At which biaxial strain in the (001) plane does the in-plane stress of Al2PbS4 (Cccm) reach −2.143 GPa, within 0.200 GPa? Calculations with PBEsol in VASP are used to find it. Only the settings -2, -1, +1 and +2 % are available for runs.

A first calculation at −1 % yields −1.054 GPa. The search moves to −2 %, because the value is too high and more stretching needs more tensile stress. At −2 % the result is −2.166 GPa. That meets the target of −2.143 GPa. Search complete.